Objective: a density of 6.759 g/cm³ ± 0.100 g/cm³ for PbS (rock salt), reached by adjusting the share of Pb replaced by Sn. Method: MACE-MPA-0, run in MACE. The search is confined to 0, 25, 50, 75 and 100 %, since runs are possible at these settings only.

The initial calculation is made at 0 % and returns 7.288 g/cm³. Setting 50 % was chosen next. The first run, at the end of the available range, had given a value above the target, which leaves only settings on one side. The run with 50 % gives 6.189 g/cm³. A straight line through the last two runs reaches the target at about 24 %. The nearest available setting, 25 %, gives 6.750 g/cm³. This agrees with the target within tolerance, which ends the search.